Which of 15 crystals that contain tin has a Debye temperature of 297 K, within 10 K? The Debye temperature is calculated with PET-OMAD-S in UPET 0.3.1, one candidate at a time.

Here is the mean nearest-neighbour distance for each candidate, taken from earlier calculations.

```
candidate	mean nearest-neighbour distance (Å)
SiSn2Pb5 (R3m)	2.817
MgSn2PbTe4 (Imma)	3.080
SnPb2Se3 (P-3m1)	3.013
Si2GeSnC2 (Cm)	2.034
Sn2SbCl (P-6m2)	3.070
Ge7Sn3Pb2 (Cm)	2.567
Lu2Au2GeSn (P3m1)	2.770
In2CdSnSb4 (Cm)	2.801
HgSnTeSe (R3m)	2.941
SiGeSnN4 (Pm)	1.816
SiSn3O8 (Immm)	1.903
Si2SnC (Cm)	2.069
Ge4SnPb3 (I-42m)	2.691
ZnSnAsP (Cc)	2.421
LiMgSn (P6_3/mmc)	2.923
```

The choice is guided by a trend seen earlier for crystals that contain tin: those with a larger mean nearest-neighbour distance tend to have a lower Debye temperature. The first candidate is SnPb2Se3, with a Debye temperature of 186 K. Below target. Next is Ge4SnPb3, chosen for its smaller mean nearest-neighbour distance (2.691 Å), and it gives 157 K. Contrary to the rule of thumb, Ge4SnPb3 moved the result away from the target. Other factors besides mean nearest-neighbour distance are at work, so the search continues. Since the value falls short, we turn to Si2SnC, with a smaller mean nearest-neighbour distance of 2.069 Å. The result is 401 K. A linear estimate from the last two results points to a mean nearest-neighbour distance of about 2.334 Å. The closest remaining candidate is ZnSnAsP (2.421 Å), which gives 290 K. That is a match, which ends the search after four runs.